We look for the pressure that brings the maximum zone-centre phonon frequency without LO shift of Sc2PBr (P4/mmm) to 246.43 cm⁻¹ (tolerance 3.00 cm⁻¹), calculating with PET-MAD-S 1.6 in UPET. Calculations can be done at 0, 4, 8 and 12 GPa and at no other setting.

At 4 GPa, the result is 222.91 cm⁻¹. The value is below the target. To see which way the setting acts, we try 8 GPa and get 246.16 cm⁻¹. Close enough to the target of 246.43 cm⁻¹. The search ends after two runs.